Screening of crystals of space group P3m1 that contain sulfur for a set band gap

The aim is to find, among 14 crystals of space group P3m1 that contain sulfur, one with a band gap of 3.28 eV, within 0.08 eV. Candidates are calculated one at a time with r2SCAN in VASP.

The table lists the mean atomic mass of each candidate, which is already known.

| candidate | mean atomic mass (u) |
|---|---|
| ScAgS2 | 54.2 |
| Zn8TeSe3S4 | 63.5 |
| Mg3Hg3SeS5 | 76.2 |
| MgZnCd4S6 | 61.0 |
| Ti2WMoSe2S2 | 74.7 |
| Mg3ZnS4 | 33.3 |
| Mg3HgTe2S2 | 74.1 |
| Cd3Pb3SeS5 | 99.8 |
| BaTiS3 | 56.3 |
| Cd4Hg2SeS5 | 90.8 |
| ZnCd3S4 | 66.4 |
| Mg8TeSe3S4 | 42.9 |
| CoPd3Te2S2 | 87.2 |
| Zn2HgTeS2 | 87.2 |

Among crystals of space group P3m1 that contain sulfur, a higher mean atomic mass has mostly gone with a smaller band gap in earlier results. The search uses this as a guide. First, Mg8TeSe3S4 is calculated, giving 1.92 eV. Too low. Next comes Mg3ZnS4, whose mean atomic mass is lower at 33.3 u, and it gives 3.31 eV. Here the result falls within the tolerance, identifying this crystal as the one looked for.